The question here was which of the 15 crystals of space group P3m1 that contain oxygen reaches an effective electron mass of 0.745 mₑ to within 0.060 mₑ. I used r2SCAN in VASP 6.6.1 and calculated the candidates one after the other. All structures were taken from an earlier relaxation with PBEsol.

For each candidate, the band gap is known from earlier calculations, as shown in the following table.

```
candidate    band gap (eV)
Si3SnO8                3.8
HfSiGe2O8              4.0
MgCd3O4                0.5
MgZn4O5                1.4
LaAl3O6                2.9
GdLuO3                 4.5
ScAlO3                 4.3
ZrHfTiPb3O9            3.2
LaLu3O6                4.4
SiGe2SnO8              3.5
LaLuO3                 4.6
LaGdO3                 4.2
ZrSiGe2O8              4.0
YScO3                  4.2
ScGa2InO6              2.6
```

Earlier results for crystals of space group P3m1 that contain oxygen show that those with a larger band gap mostly have a larger effective electron mass. I used this to guide my choice.

I started with ScGa2InO6, which gave 0.266 mₑ.

The value was too low. I therefore picked Si3SnO8, with a larger band gap of 3.8 eV, and got 0.785 mₑ.

I found that Si3SnO8 reaches 0.785 mₑ, which meets the target, so the search ended here after two runs.